The question was which of these 14 crystals of space group Pm reaches a maximum atomic spin moment of 1.05 μB, give or take 0.09 μB. I worked through them one by one with PBEsol in GPAW. Here is the density of states near the Fermi level for each candidate, taken from earlier calculations:

```
candidate    DOS within 0.2 eV of the Fermi level (states/eV per atom)
Co2NiRuGe4                                                       0.468
MnFe4Co3                                                         0.928
Fe4CoPd                                                          0.849
Mg2CdCuO4                                                        0.374
Fe3Ni5                                                           1.008
Ti3VO6                                                           0.450
Co3Ag3Sn2                                                        0.984
MnFe3B4                                                          0.611
Fe3CoNiPt                                                        0.834
Fe3Pt5                                                           0.902
Fe2NiPdB4                                                        0.341
CoPd3Pt2Si3                                                      0.519
Fe2CuPtB4                                                        0.473
Fe2Co2BC                                                         0.846
```

The choice was guided by earlier results on crystals of space group Pm: those with a higher density of states near the Fermi level mostly also have a larger maximum atomic spin moment.

I started with Fe4CoPd, whose maximum atomic spin moment came out at 2.68 μB. That was too high. I tried Ti3VO6 next, with a density of states near the Fermi level of 0.450 states/eV per atom, which is lower, and found 0.23 μB. Joining the last two results with a straight line, I expected the target at a density of states near the Fermi level of roughly 0.584 states/eV per atom. So I took MnFe3B4 (0.611 states/eV per atom) and got 1.59 μB. Following a straight line through the last two results, the target lies at a density of states near the Fermi level of about 0.547 states/eV per atom. The nearest crystal left is CoPd3Pt2Si3 (0.519 states/eV per atom), and its result was 0.90 μB. The search has come up empty. From what I have computed so far, and from the rule that steered the search, the density of states near the Fermi level of the crystal we are after ought to lie between 0.519 states/eV per atom and 0.611 states/eV per atom. None of the untried candidates has a value there. For CoPd3Pt2Si3 I found 0.90 μB, which is the closest result.